Among 13 crystals that contain sulfur, a crystal with a band gap of 0.66 eV, within 0.05 eV, was sought. Candidates were calculated one after another with PBEsol+D3 in GPAW. Relaxation of the crystal structures had been carried out beforehand with PBE+D3(BJ).

The mean atomic mass of each candidate was already known and is listed in the following table.

| candidate | structure | mean atomic mass (u) |
|---|---|---|
| SiS2 | P2_1/c | 30.7 |
| In4Se3S | P3m1 | 91.0 |
| Sn2Se3S | Pm | 84.4 |
| GaS | P-6m2 | 50.9 |
| SnSeS | P2/m | 76.6 |
| GaS | P6_3mc | 50.9 |
| Sb4Se3S3 | Pmc2_1 | 82.0 |
| Al4Se3S | P3m1 | 47.1 |
| In8Se5S3 | P3m1 | 88.1 |
| In2SeS | Cm | 85.2 |
| Al2SeS | P-6m2 | 41.2 |
| GaCuS2 | P4/mmm | 49.3 |
| Sb2TeSeS | R3m | 96.4 |

Among crystals that contain sulfur, earlier results had shown that a higher mean atomic mass was mostly accompanied by a smaller band gap. I used this to choose the next candidate.

1. The calculation for In8Se5S3, the first candidate, gave 0.27 eV.
2. To bring the value up, the search moved to a lower mean atomic mass: SnSeS, with 76.6 u, gave 0.65 eV.

The search was complete when SnSeS gave 0.65 eV, meeting the target of 0.66 eV after two runs.